### A screen of crystals that contain gallium for a target band gap

We searched 12 crystals that contain gallium for a band gap of 1.59 eV (within 0.06 eV). The band gap of each candidate was computed in turn with optB88-vdW in CP2K. The geometries used throughout were relaxed beforehand with r2SCAN, a different method from the one used for the properties. We start from the mean atomic mass, known in advance for all candidates:

```
candidate	mean atomic mass (u)
Al3GaSb2As2 (Amm2)	68.00
YSc8Ga2InN12 (C2/m)	36.29
GaInN2 (R-3m)	53.14
Al2GaAsP2 (P3m1)	43.43
AlGaIn4N6 (Cm)	53.34
Ga5GePb2 (P3m1)	104.46
Al2GaIn5S8 (C2)	59.64
Al2GaIn5Se8 (C2)	83.10
GaInSbAs (I-4m2)	95.31
GaIn4Sb5 (I-4m2)	113.78
Ga3In2P5 (R3m)	59.37
YAlGa2N4 (I-4)	38.92
```

Earlier work on crystals that contain gallium shows that their mean atomic mass and band gap mostly move in opposite directions: a higher mean atomic mass tends to mean a smaller band gap. This informs our choice. For Ga3In2P5, the first candidate, we obtain 0.70 eV. The value lies below the target, so we move to YAlGa2N4, whose lower mean atomic mass of 38.92 u should help. It gives 2.05 eV. From a linear estimate based on the last two results, the target corresponds to a mean atomic mass near 45.89 u. The closest remaining candidate is Al2GaAsP2 (43.43 u), which yields 1.58 eV. This meets the target of 1.59 eV within the tolerance, so the search ends with this crystal.